Finding the share of S replaced by O that gives Lu2S3 (R-3c) a chosen refractive index

At which share of S replaced by O does the refractive index of Lu2S3 (R-3c) come to 2.566, within 0.010? We answer this with PBEsol calculations in the unnamed code. We can run the calculation at 0, 16.7, 66.7, 83.3 and 100 %, and at no other setting.

First run: at 83.3 %, the value is 2.197. Too low. A single run cannot show the direction. The next run is at 16.7 %. It yields 2.564. That lies within the tolerance. The search took two runs.